For K4ZnP2 (R-3m), the aim is to find the share of K replaced by Rb at which the lattice parameter a comes to 5.803 Å, within 0.006 Å, using PBEsol calculations in VASP 6.6.1. Only the settings 0, 25, 50, 75 and 100 % were available for the runs.

With 25 % as the first setting, the result is 5.619 Å. The value is too low. Which way to move is not yet known from one run, so 50 % is tried next and gives 5.706 Å. The last two runs, joined by a straight line, place the target at about 78 %. At 75 %, the nearest setting to that, the result is 5.790 Å. Still short of the target after a step in the right direction, the search goes on to 100 %. The result is 5.821 Å. No setting reaches the target. The neighbouring settings 75 % and 100 % give results on either side of 5.803 Å, but neither lies within the tolerance. The closer of the two is 75 %, with 5.790 Å. A straight line between the two results reaches the target at about 85 %.